# Share of As replaced by P and the density of AlGa3SbAs3 (Cm)

We seek the share of As replaced by P at which AlGa3SbAs3 (Cm) has a density of 4.93 g/cm³, within 0.05 g/cm³. The answer comes from GFN1-xTB calculations in tblite. Only the settings 0, 33.3, 66.7, 83.3 and 100 % are available for runs.

First, a run at 83.3 %. It gives 4.17 g/cm³.

The value is too low. A single run gives no direction, so we try 66.7 %. The result is 4.33 g/cm³.

The last two runs define a straight line. It meets the target near 4 %. The nearest setting we can use is 0 %, which gives 4.92 g/cm³.

This meets the target of 4.93 g/cm³ within the tolerance. The search ends after three runs.